We searched for the strain along [110] under uniaxial stress that gave YAl8Cu4 (I4/mmm) a uniaxial stress of 3.925 GPa, within 0.400 GPa. The calculations used PET-OMAD-S in UPET 0.3.1. Runs were possible only at -3, -1.5, +1.5 and +3 %.

We started at −3 %. The result was −4.729 GPa. More stretching needs more tensile stress. The value so far was too low, so this fixed the side to search. We ran −1.5 % and obtained −2.235 GPa. A linear estimate put the target at about +2.2 %. The next run used +1.5 %, the nearest setting. Result: 1.993 GPa. From the last two runs, a straight line gave about +2.9 %. We took +3 %, the closest available. It gave 3.690 GPa. This was within the tolerance. The search stopped.

The table shows each run in turn, from the first to the last.

```
strain (%)	uniaxial stress (GPa)
-3	-4.729
-1.5	-2.235
1.5	1.993
3	3.690
```